What biaxial strain in the (0001) plane puts the density of AlN (wurtzite) at 3.32 g/cm³? Within 0.01 g/cm³ is good enough. We try settings one by one with PBE+D3(BJ) in VASP. The choices are -2, -1, 0, +1 and +2 %. Those are the only settings we can run.

The first run is at 0 %, and it gives 3.27 g/cm³. Right now we are too low. Here is the physics: stretching a crystal usually lowers its density. That points to -2 %. The result is 3.37 g/cm³.

Put a straight line through those two points. The target sits at roughly -1.0 %. We run -1 %, the nearest setting, and get 3.32 g/cm³. That is within the tolerance. We stop here.